Calculations with PBE+D3(BJ) in GPAW were used to locate the share of Zr replaced by Pt at which the volume per atom of ZrSe2 (CdI2 type) came to 23.29 Å³, within 0.20 Å³. Only the settings 0, 25, 50, 75 and 100 % were available for the calculations.

We started at 0 % and obtained 24.16 Å³.

With the first result too high at an end of the available range, all remaining candidates lay on a single side. 25 % was tried next and gave 23.23 Å³.

The result was accordingly accepted as matching the target of 23.29 Å³, and the search was stopped.